Using UPET 0.3.1 with PET-OMAD-S+D3(BJ), we vary the pressure for C11F7 (C2/m) until its lattice parameter c comes to 12.427 Å, within 0.060 Å. Runs are possible only at 0, 2, 4 and 8 GPa, so the answer is limited to these settings.

At 0 GPa, the first result is 13.280 Å. The value so far is too high. Since pressure usually shortens the lattice parameters, the next run moves to 2 GPa. It gives 12.605 Å. Right direction, not far enough: we move on to 4 GPa and obtain 12.327 Å. The search ends without a match. Settings 2 GPa and 4 GPa are neighbours, and their results enclose 12.427 Å, yet both fall outside the tolerance. Closest is 4 GPa at 12.327 Å. Linear interpolation puts the target near 3.3 GPa.